## Worked example: which pressure yields the wanted mean nearest-neighbour distance for AlP (zinc blende)

Exercise: find the pressure for which the mean nearest-neighbour distance of AlP (zinc blende) equals 2.3045 Å to within 0.0030 Å. We use PBEsol, as implemented in Quantum ESPRESSO. The allowed settings are 0, 2, 4, 6 and 8 GPa, and no others.

We begin at 0 GPa. The result is 2.3675 Å.
The value so far is too high. We know that pressure usually brings the atoms closer together. This tells us which side to search. The next setting is 4 GPa, and it gives 2.3344 Å.
The linear estimate is 7.6 GPa. Of the available settings, 8 GPa is nearest. It yields 2.3064 Å.
This is within the tolerance. The search ends here.